The search covers 11 crystals of space group R-3m that contain copper. The goal is a density of states near the Fermi level of 0.77 states/eV per atom, within 0.02 states/eV per atom. Each candidate is calculated in turn with PBE in Quantum ESPRESSO.

Earlier calculations give the volume per atom for each candidate. They are listed below.

| candidate | volume per atom (Å³) |
|---|---|
| TaCu | 15.6 |
| AlCu2Ag | 14.1 |
| MnCuTe2 | 22.3 |
| Mn3Cu2O5 | 10.4 |
| Cu3Ru | 12.6 |
| MnCuSe2 | 18.0 |
| MnCuS2 | 15.5 |
| InCu3O2 | 16.4 |
| Al2Cu3Ag3 | 15.0 |
| Al2Co2Cu | 12.8 |
| NiCu3 | 11.6 |

For crystals of space group R-3m that contain copper, earlier results link volume per atom and density of states near the Fermi level. A larger volume per atom usually comes with a lower density of states near the Fermi level. The next candidate is chosen on this basis.

The search starts with MnCuSe2. The result is 0.27 states/eV per atom.

The result lies below the target. Next is Cu3Ru, with a smaller volume per atom of 12.6 Å³. It gives 0.77 states/eV per atom.

This is the crystal that was sought. The search ends.